## Selection of crystals of space group I-42d with a given effective hole mass

Using PBEsol in GPAW, the effective hole mass of 10 crystals of space group I-42d is calculated one candidate at a time until one lies within 0.03 mₑ of 0.17 mₑ.

For each candidate, the band gap from earlier calculations is given in the table.

\begin{tabular}{lr}
\hline
candidate & band gap (eV) \\
\hline
CaSiAs2 & 0.7 \\
BeSiAs2 & 0.9 \\
NaInS2 & 2.0 \\
BeGeAs2 & 0.5 \\
Ga2GeTe & 0.3 \\
Ga2GeSe & 0.3 \\
KInS2 & 1.9 \\
NaGaSe2 & 1.7 \\
KGaS2 & 2.5 \\
KInSe2 & 1.3 \\
\hline
\end{tabular}

Since earlier results for crystals of space group I-42d mostly pair a larger band gap with a larger effective hole mass, the candidates are chosen accordingly. We start with Ga2GeSe, which gives 0.06 mₑ. This lies below the target. With its larger band gap of 0.7 eV, CaSiAs2 is calculated next and gives 0.25 mₑ. A straight line through the last two results puts the target at a band gap of about 0.5 eV. Of the remaining candidates, BeGeAs2 comes nearest (0.5 eV) and gives 0.18 mₑ. This result lies within the tolerance, so this crystal is the one looked for.